## The band gap of crystals of space group P4/mmm that contain fluorine: finding a match to a target

The target is a band gap of 6.90 eV, within 0.30 eV, among 8 crystals of space group P4/mmm that contain fluorine. Each candidate is calculated separately with LAK in VASP 6.6.1. The crystal structures come from an earlier relaxation with PBEsol.

The mean atomic mass of each candidate is already known:

```
candidate  mean atomic mass (u)
Al2InF9                    28.3
RbLiMgF4                   27.5
RbMgCuF4                   35.6
ScAl2F9                    22.5
Al2GaF9                    24.6
K2ClF                      33.2
RbNaMgF4                   29.8
KAgF3                      40.8
```

In earlier results for crystals of space group P4/mmm that contain fluorine, mean atomic mass and band gap mostly move in opposite directions, a higher mean atomic mass coming with lower values of band gap. The next candidate is chosen accordingly.

The first candidate is RbLiMgF4, with a band gap of 6.19 eV. That is too low, so a crystal with a lower mean atomic mass comes next: Al2GaF9, with 24.6 u. It gives 6.75 eV. This is the crystal that was looked for, and the search ends.